The question is at which biaxial strain in the (001) plane the density of Mg3Zn3Cd2O8 (Cm) comes to 5.034 g/cm³ to within 0.006 g/cm³. It is answered by calculations with r2SCAN in VASP. Only the settings -1.6, -0.8, 0, +0.8 and +1.6 % are available for the calculations.

At 0 % the first result is 5.001 g/cm³.

The current result is too low. It is known that stretching a crystal usually lowers its density, so the search moves to -1.6 %, where the value is 5.067 g/cm³.

The last two runs, joined by a straight line, place the target at about -0.80 %. At -0.8 %, the nearest setting available, the result is 5.032 g/cm³.

That lies within the tolerance, and no further runs are needed.

The runs described above are listed below in the order in which they were carried out.

<table>
<tr><th>strain (%)</th><th>density (g/cm³)</th></tr>
<tr><td>0</td><td>5.001</td></tr>
<tr><td>-1.6</td><td>5.067</td></tr>
<tr><td>-0.8</td><td>5.032</td></tr>
</table>